Here I try to find, out of 12 crystals of space group R3m, one whose effective electron mass is 0.74 mₑ within 0.03 mₑ. Each candidate is calculated separately with PBE in VASP 6.6.1.

From earlier calculations, I already have the band gap for every candidate:

```
candidate     band gap (eV)
MgZn2Cd2O5             0.30
Zn4CdS5                1.51
Zn3Cd2Se2S3            0.68
LiYTe2                 1.54
Na3LiBrCl3             4.53
Mg2Zn3Cd2Se7           0.85
Mg3Zn4Se5S2            1.45
Cd2Pb3SeS4             0.86
Zn4CdTe2S3             0.33
Sc3GaInN5              1.13
Li2ZnCdP2              0.88
Sc4Al2GaN7             0.70
```

In earlier results for crystals of space group R3m, the effective electron mass mostly rises with the band gap, so a larger band gap points to a larger effective electron mass. I picked candidates on that basis.

Starting with Mg3Zn4Se5S2, I obtain an effective electron mass of 0.15 mₑ. The last result falls short, so I turn to LiYTe2, whose band gap of 1.54 eV is larger. This gives 2.27 mₑ. To bring the value down, I pick Zn4CdS5, with a smaller band gap (1.51 eV), and get 0.16 mₑ. I am ending the search without a match. From the results so far and the rule that guided the search, the crystal I want should have a band gap between 1.51 eV and 1.54 eV, but none of the untried candidates falls in that range. The closest result was that of Zn4CdS5, at 0.16 mₑ.